Screening crystals of space group C2 for a chosen band gap

There are 12 crystals of space group C2 to choose from. We want a band gap of 4.96 eV, with a tolerance of 0.20 eV. VASP computes one candidate at a time with revTPSS. A separate relaxation with PBEsol gave the crystal structures. For every candidate, the mean atomic mass is already known. It is listed below.

```
candidate	mean atomic mass (u)
LaScSi2O7	32
HfTiZn2Cu4Se8	78
Cu2IN	67
Zr4Si7Ge	53
LaLuSi2O7	44
YHf2InO7	61
Si2SnO6	30
CsRbRe2N4F4	60
Mg2Cd2TeSe3	80
Mg2Cd2Te3Se	92
Ga2Ag2SeS3	66
W2MoSiGe5	95
```

Earlier results for crystals of space group C2 show a pattern. Those with a higher mean atomic mass mostly have a smaller band gap. This guides the choice.

Cu2IN is calculated first. Its band gap is 0.00 eV. The result lies below the target. So we move to a lower mean atomic mass. LaScSi2O7, with 32 u, gives 4.98 eV. The result meets 4.96 eV. So this crystal is the answer.